Which of 11 crystals of space group R-3m has an elastic constant C11 of 317.5 GPa, within 10.0 GPa? The candidates were calculated one at a time with MACE-MPA-0 in MACE 0.3.16 to answer this.

Previous calculations supply the mean nearest-neighbour distance for all candidates, listed in the table that follows.

| candidate | mean nearest-neighbour distance (Å) |
|---|---|
| ZrCdN2 | 2.3137 |
| Co4Ag3Pd | 2.7102 |
| Mg4CdTe4Se | 2.9392 |
| MnFeCo3Ni3 | 2.5179 |
| ZrMoN2 | 2.2365 |
| Ca2HgB2O6 | 1.6763 |
| HgPb3Se4 | 3.0386 |
| RbBiO2 | 2.5879 |
| BaMgSe2 | 2.9696 |
| Mn2Fe5 | 2.4560 |
| Cr7Mo6 | 2.5183 |

Earlier results for crystals of space group R-3m show that those with a larger mean nearest-neighbour distance mostly have a lower elastic constant C11, and this guided the choice of candidates.

1. Mn2Fe5 is taken first, and its elastic constant C11 comes to 216.1 GPa.
2. As the result falls short of the target, ZrMoN2, with a smaller mean nearest-neighbour distance of 2.2365 Å, is calculated next and gives 322.7 GPa.

ZrMoN2 meets the target with 322.7 GPa, close to 317.5 GPa, after two runs in all.